The question is which of 11 crystals that contain magnesium has a minimum direct gap of 4.89 eV, within 0.20 eV. It is answered by calculating the minimum direct gap of the candidates one by one, with PBE in Quantum ESPRESSO.

The volume per atom of each candidate is known from earlier calculations and is listed in the following table.

| candidate | volume per atom (Å³) |
|---|---|
| MgSn4O5 (R3m) | 19.493 |
| BaMgTe2O7 (Ama2) | 14.753 |
| MgMoPb2O6 (C2/m) | 12.971 |
| Mg2PBr (R3m) | 28.370 |
| MgZn2CdSe4 (P-42m) | 25.835 |
| Mg4CdSe5 (R3m) | 27.505 |
| CaMgAsI (Pmm2) | 37.292 |
| Mg2SnO4 (Pbam) | 11.515 |
| MgF2 (fluorite) | 10.408 |
| Mg2ScTaO6 (Fm-3m) | 12.753 |
| BaMgC2O6 (R-3m) | 12.642 |

In earlier results for crystals that contain magnesium, crystals with a larger volume per atom mostly showed a smaller minimum direct gap. Candidates are therefore picked with this trend in mind.

The search is started with Mg2ScTaO6. Its minimum direct gap comes out as 1.06 eV.

A smaller volume per atom should bring the value up, so MgF2 is chosen, with 10.408 Å³. Its result is 6.80 eV.

By a linear estimate through the last two points, a volume per atom of about 11.188 Å³ would be needed. Of the candidates not yet calculated, Mg2SnO4 comes nearest, at 11.515 Å³, and its result is 2.75 eV.

Here a search is seen to end without a result. The guiding rule and the values obtained so far suggest that the wanted volume per atom lies between 10.408 Å³ and 11.515 Å³. However, no remaining candidate has a volume per atom in this window, so no further run is made. The closest value, 6.80 eV, belongs to MgF2.